The question addressed is which of 10 crystals that contain manganese has a shear modulus of 62.98 GPa, within 4.00 GPa. The shear modulus is calculated one candidate at a time with PET-OMat-S in UPET 0.3.1.

Below, the candidates are listed together with their volume per atom, known from earlier calculations.

```
candidate          volume per atom (Å³)
Mn2FeNi3 (Pmmm)                  11.889
MnFe2Co (P4mm)                   11.383
MnWF6 (R-3)                      16.663
MnCdPI (P3m1)                    24.068
MnFe3Co4B4 (Amm2)                 8.817
Mn3SeS2 (I-4m2)                  23.666
MnCoNi6 (Pmm2)                   11.048
MnNiF4 (Cmmm)                    12.624
V3Mn3SnPb (P3m1)                 14.804
Mn2Fe3Co7 (Fmmm)                 10.512
```

Earlier results for crystals that contain manganese show that those with a larger volume per atom mostly have a lower shear modulus. This trend is used to guide the choice of candidates. A first calculation was made for MnNiF4, giving 34.39 GPa. The value is too low. The search moves to a smaller volume per atom. For MnFe3Co4B4, with 8.817 Å³, the result is 126.24 GPa. From a straight line through the last two points, the target is expected at a volume per atom of about 11.439 Å³. The run was made for MnFe2Co, whose volume per atom of 11.383 Å³ is closest, giving 90.31 GPa. A straight line through the last two results puts the target at a volume per atom of about 13.335 Å³. Of the remaining candidates, Mn2FeNi3 comes nearest (11.889 Å³), and it gave 62.22 GPa. This is the crystal that was looked for, and no further candidates are examined. In total, four runs were required.